# Maximum zone-centre phonon frequency without LO shift target across crystals that contain gallium

Search across 11 crystals that contain gallium. Target maximum zone-centre phonon frequency without LO shift: 351.8 cm⁻¹ ± 20.0 cm⁻¹. Each candidate is run with PBEsol in CP2K.

For each candidate, volume per atom is already known from earlier calculations:

| candidate | structure | volume per atom (Å³) |
|---|---|---|
| Lu2AlGaS5O | Cm | 19.5 |
| Al3GaAs2P2 | Fmm2 | 22.0 |
| CaGa2 | cubic Laves | 20.1 |
| Al2GaInO6 | P-3m1 | 10.4 |
| GaIn2As2P | Imm2 | 25.7 |
| Ga2Pt | antifluorite | 17.4 |
| ScGaO3 | R-3c | 10.4 |
| Ga3InSb4 | P-4m2 | 30.8 |
| Al2GaInSbAs3 | Amm2 | 26.2 |
| Ga3AlAs4 | Pmm2 | 23.3 |
| Ba3GaO | Pm-3m | 32.0 |

The choice follows a trend seen before in crystals that contain gallium. A larger volume per atom there mostly means a lower maximum zone-centre phonon frequency without LO shift.

1. Run 1, Ba3GaO: 206.8 cm⁻¹.
2. This lies below the target. A crystal with a smaller volume per atom is tried next: Al2GaInSbAs3, at 26.2 Å³. The result is 349.9 cm⁻¹.

Target met. This crystal ends the search after two runs.